To find a crystal with an effective electron mass of 0.225 mₑ (tolerance 0.020 mₑ) among 12 crystals of four elements, we calculated candidates individually with PBE+D3(BJ) in CP2K 2026.2. Prior to these calculations, all structures were relaxed with PBEsol.

Earlier calculations provide the band gap for every candidate, as given below.

```
candidate    structure  band gap (eV)
NaP2HO6            R32           1.77
AlGaIn4P6           Cm           1.03
K6CuAuO2         P-6m2           0.85
Mg3CdH6F2         Amm2           2.76
AlGaAsP         Pmc2_1           1.13
Mg4SiSnO8          I-4           2.90
MgPb2SeS2         Imm2           0.58
NaLiB2F8          Amm2           8.20
Cs4SnPbCl12     P4/mmm           1.78
K3NaTe2O6          P-3           3.49
AlGa2As2P        I-4m2           1.33
Zn6TeSe3S2          P2           0.55
```

In earlier results for crystals of four elements, those with a larger band gap were mostly found to have a larger effective electron mass, and the candidates were selected accordingly.

The first candidate, NaLiB2F8, gives an effective electron mass of 0.671 mₑ.

Next, K3NaTe2O6 was chosen for its smaller band gap of 3.49 eV, since the previous value was too high. It yields 1.187 mₑ.

Contrary to expectation, K3NaTe2O6 brought the result further away. Other factors besides the band gap play a role, and the search goes on. With the value above the target, we turned to Zn6TeSe3S2, whose band gap is smaller at 0.55 eV, giving 0.090 mₑ.

Following the linear estimate of about 0.91 eV for the band gap, the next candidate was K6CuAuO2 (0.85 eV), which yields 0.682 mₑ.

Being too high, the value calls for a smaller band gap. For MgPb2SeS2, with 0.58 eV, the result is 0.220 mₑ.

Accordingly, this is the crystal being sought, found after five runs.